For ZnSe (zinc blende), we search for the thickness of a film with (110) faces that brings the band gap to 1.919 eV, allowing a deviation of 0.004 eV. All runs use PBEsol in GPAW 26.7.0. Only the following settings are available for runs: 6, 8, 10 and 12 Å.

The run at 10 Å comes first and gives 1.788 eV. This is too low, and one run cannot tell us which way to go. A second run at 8 Å gives 1.909 eV.

The change was in the right direction but too small. Going further, to 6 Å, we find 1.918 eV. We have reached the target of 1.919 eV within the tolerance, which ends the search.

The table below lists every run described above, in the order in which it was carried out.

```
thickness (Å)  band gap (eV)
10                     1.788
8                      1.909
6                      1.918
```